Finding the pressure that gives Al4C3 (R-3m) the wanted volume per atom

We looked for the pressure at which the volume per atom of Al4C3 (R-3m) comes to 10.637 Å³, give or take 0.050 Å³. All runs were done with PBEsol in VASP 6.6.1. We only have calculations at 0, 5, 10, 15 and 20 GPa, so those are the settings to choose from.

The first run, at 0 GPa, gives 11.486 Å³. So far the result is too high. We know that pressure lowers the volume per atom, so the search moves to 10 GPa. That run gives 10.878 Å³. A linear estimate from the last two runs points to about 14.0 GPa. We use 15 GPa, the closest setting available, and get 10.624 Å³. This lands within the tolerance around the target of 10.637 Å³, so no further runs are needed.

For reference, this is the full set of runs, in the order in which we made them.

| pressure (GPa) | volume per atom (Å³) |
|---|---|
| 0 | 11.486 |
| 10 | 10.878 |
| 15 | 10.624 |